Here we search for the biaxial strain in the (0001) plane that gives Fe3Ni3Pt (R3m) a maximum atomic spin moment of 2.80 μB, within 0.01 μB, using PBE in VASP 6.6.1. Only the settings -2.4, -1.2, 0, +1.2 and +2.4 % are available for runs.

The first run, at 0 %, gives 2.77 μB. The result lies below the target. A second run at -1.2 % shows which way to go: it gives 2.74 μB. A straight line through the last two runs reaches the target at about +1.2 %. The nearest available setting is +1.2 %, which gives 2.80 μB. So the answer is +1.2 %, where the result is 2.80 μB. That took three runs.

Here are all the runs from this text, in the order they were carried out.

```
strain (%)  max. spin moment of an atom (μB)
0                                       2.77
-1.2                                    2.74
1.2                                     2.80
```